**Share of Pb replaced by Cd required for a given mean nearest-neighbour distance of Pb (fcc)**

At which share of Pb replaced by Cd does Pb (fcc) attain a mean nearest-neighbour distance of 3.535 Å, within 0.020 Å? The question was addressed by a series of r2SCAN calculations in VASP. No settings other than 0, 25, 50, 75 and 100 % are accessible in the calculations.

An initial calculation at 50 % resulted in 3.334 Å. Being below the target, this value calls for a second run to show which way to go. At 100 %, 3.138 Å was obtained. This moved away from the target. The direction was therefore reversed, and 25 % gave 3.459 Å. A linear estimate from the last two results places the target near 7 %. The closest available setting is 0 %, which gave 3.536 Å. The target of 3.535 Å is thereby met within the tolerance, and the search was stopped.

For reference, the runs described above are tabulated below in order of execution.

```
share replaced (%)  mean nearest-neighbour distance (Å)
50                                                3.334
100                                               3.138
25                                                3.459
0                                                 3.536
```